The density of TaNb6 (I4/mmm) depends on the biaxial strain in the (001) plane. Runs with PBEsol in the unnamed code are used to find where it comes to 9.867 g/cm³, within 0.009 g/cm³. Runs can only be done at 0, +0.8, +1.6 and +2.4 %. Nothing in between is available.

The first run, at 0 %, gives 9.991 g/cm³.

We know that stretching a crystal usually lowers its density. With the value so far too high, the next setting to try is +1.6 %. It gives 9.867 g/cm³. This lies within the tolerance, and the search ends.